Among 12 crystals that contain antimony, I searched for one with a minimum direct gap of 1.63 eV, within 0.06 eV. The calculations used PBE+D3(BJ) in GPAW, one candidate per run.

Here is the formation energy of each candidate, taken from earlier calculations.

| candidate | structure | formation energy (eV/atom) |
|---|---|---|
| Bi3SbTe4Se2 | Cm | -0.243 |
| Bi5SbTe5Se4 | Cm | -0.270 |
| InSbI6 | R3 | -0.760 |
| NaNbSb2O6 | P4mm | -1.697 |
| SbTeI | P2_1/c | -0.328 |
| GaAlSb2 | P3m1 | -0.094 |
| Sb2I3Cl3 | P31m | -0.808 |
| ScSbTe2Se | P2_1/m | -0.798 |
| AgSbH4O4 | P2/m | -0.778 |
| Sb2AsPS6 | Cm | -0.261 |
| AlInSbP | P3m1 | -0.172 |
| BiSbTeSe2 | P2/m | -0.250 |

Earlier results for crystals that contain antimony show that those with a higher formation energy mostly have a smaller minimum direct gap. I used that to choose among the candidates. I started with Bi3SbTe4Se2, which gives 0.25 eV. The value is too low. Next came Sb2I3Cl3, with a lower formation energy of -0.808 eV/atom. That gives 2.20 eV. The last two results, on a straight line, reach the target at a formation energy near -0.643 eV/atom. Among the candidates left, InSbI6 is nearest with -0.760 eV/atom. It comes out at 1.66 eV. So this is the crystal that meets 1.63 eV.